We looked for a crystal among 13 crystals of space group Immm whose maximum lasting d-shell moment is 0.323 μB, within 0.030 μB, calculating one candidate at a time using PBEsol+DMFT in w2dynamics 1.1.5 on the bands of Quantum ESPRESSO 7.5. The crystal structures were relaxed beforehand with r2SCAN, a different method from the one used for the values here. The DMFT results are for the paramagnetic state at 600 K.

The maximum instantaneous d-shell moment of each candidate is known from earlier calculations and listed below.

\begin{tabular}{lr}
\hline
candidate & max. instantaneous moment of a d shell (μB) \\
\hline
PtRu2 & 1.6 \\
Ti3CN2 & 1.4 \\
Sr2CuS2O & 0.4 \\
Rh2Ir & 1.3 \\
Sr2CuSO2 & 0.5 \\
PtRh2 & 1.3 \\
Ca2CuO3 & 0.9 \\
CuPb2O3 & 0.7 \\
Sr2FeO3 & 3.9 \\
Ga2Co3Sn2 & 1.4 \\
V3CN2 & 1.8 \\
Ba2CuO3 & 0.7 \\
NiRh2 & 1.3 \\
\hline
\end{tabular}

Earlier data on crystals of space group Immm point the way here. Those with a larger maximum instantaneous d-shell moment mostly show a larger maximum lasting d-shell moment.

Starting with PtRh2, the calculated maximum lasting d-shell moment is 0.164 μB. Below the target, so the search turns to a larger maximum instantaneous d-shell moment. For Ti3CN2, with a maximum instantaneous d-shell moment of 1.4 μB, the result is 0.087 μB. With Ti3CN2 the value went the wrong way, contrary to the rule of thumb. Clearly the maximum instantaneous d-shell moment does not decide everything, and the search goes on. Since the value is too low, the next candidate should have a larger maximum instantaneous d-shell moment. That is PtRu2, at 1.6 μB, and it yields 0.107 μB. The value falls short, which points to a crystal with a larger maximum instantaneous d-shell moment. Next is V3CN2 (1.8 μB), giving 0.308 μB. That settles it. This crystal is the one looked for, after four runs in total.